For WMoN2 (Pmm2), we searched for the shear strain between [010] and [100] at which the mean nearest-neighbour distance equals 2.115 Å to within 0.002 Å, using AM05 as implemented in SIESTA 5.4.2. Only the settings 0, +2.25, +4.5 and +6.75 % are accessible in these calculations.

At +2.25 %, the first calculation yields 2.150 Å. The value is above the target. Since one run alone cannot tell us which way to go, we tried +6.75 % next and obtained 2.116 Å. The result falls within the tolerance, which completes the search after two runs.